## Searching crystals that contain gold for a wanted Young's modulus

Goal: find a crystal among 12 crystals that contain gold with a Young's modulus of 156.9 GPa ± 2.0 GPa. Each candidate gets its own PET-MAD-S 1.6 run in UPET 0.3.1.

Here is the volume per atom for each candidate, taken from earlier calculations.

```
candidate             volume per atom (Å³)
Cu9Au2Pt (P-3m1)                      12.9
CuAuSn2 (R3)                          20.9
CuAu2Sn3 (P6_3/mmc)                   21.5
CuAu2Sn3 (C2/m)                       21.5
Cs2CdAu4S4 (Ibam)                     28.0
K6Au2Si3Ge5 (Pm)                      29.9
InAu3Sn4 (P-3m1)                      24.6
ZrHfIn3Au3 (Fmm2)                     19.8
La2InAu2Ge (P3m1)                     25.2
In3Au8Pd4Bi (I4/mmm)                  18.0
InAuSe2 (P3m1)                        28.1
AuPdSn8 (P2/c)                        24.9
```

Guide for the choice: in earlier results for crystals that contain gold, those with a larger volume per atom mostly have a lower Young's modulus.

1. CuAuSn2 goes first and comes out at 65.7 GPa.
2. Too low. Going to a smaller volume per atom, I picked Cu9Au2Pt (12.9 Å³), which gives 155.7 GPa.

So this crystal is the one, and no further candidates need checking.